Finding the pressure that gives Cd3Pb3B2C2 (P-6m2) a chosen density of states near the Fermi level

The goal is the pressure at which Cd3Pb3B2C2 (P-6m2) has a density of states near the Fermi level of 0.336 states/eV per atom, to within 0.005 states/eV per atom. Each run uses PBE in VASP 6.6.1. The available settings are 0, 4, 8, 12 and 16 GPa. No others can be computed.

Start at 0 GPa. This gives 0.414 states/eV per atom. The result is too high, and the first run sat at the edge of the range. So only one direction is left. Running 4 GPa gives 0.380 states/eV per atom.

Assuming a straight line through the last two runs, the target falls at about 9.2 GPa. The nearest setting, 8 GPa, gives 0.354 states/eV per atom. A straight line through the last two runs reaches the target near 10.8 GPa. The nearest available setting is 12 GPa, which gives 0.335 states/eV per atom. Close enough to the target of 0.336 states/eV per atom. The search ends after four runs.

The table lists all runs in the order they were made.

| pressure (GPa) | DOS within 0.2 eV of the Fermi level (states/eV per atom) |
|---|---|
| 0 | 0.414 |
| 4 | 0.380 |
| 8 | 0.354 |
| 12 | 0.335 |